# Search over thickness of a film with (11-20) faces for a chosen electron affinity of InAlN2 (P3m1)

Question: at which thickness of a film with (11-20) faces does the electron affinity of InAlN2 (P3m1) reach 4.005 eV, within 0.008 eV? Answered with HSE06@PBE calculations in GPAW. Before the calculations, each structure was relaxed using PBEsol. Calculations can be done at 5, 6.6, 8.3 and 9.9 Å only.

Run 1 at 5 Å yields 4.175 eV.

First run at an extreme setting: the value is too high. All remaining settings lie on one side of it. Next is 6.6 Å, with a result of 4.027 eV.

Still short of the target. Going further, to 8.3 Å, gives 4.025 eV.

The last step moved toward the target but fell short, so 9.9 Å is next. It gives 4.005 eV.

That is near enough to 4.005 eV, so the search ends after four runs.